### Search over biaxial strain in its plane for a set mean nearest-neighbour distance in Ga4Te2SeS (single layer)

Aim: find the biaxial strain in its plane at which Ga4Te2SeS (single layer) has a mean nearest-neighbour distance of 2.426 Å, within 0.002 Å. The runs use LDA in GPAW 26.7.0. We can run at -2.4, -1.2, 0, +1.2 and +2.4 % and at no other settings.

Starting at 0 %, the result is 2.442 Å. Current result too high. Physically, stretching a crystal usually moves its atoms apart. That points towards -1.2 %, which returns 2.433 Å. By a linear estimate the target sits at about -2.1 %, so the next run is at the nearest available setting, -2.4 %. Result: 2.425 Å. That is within the tolerance of the target, so the search stops here after three runs.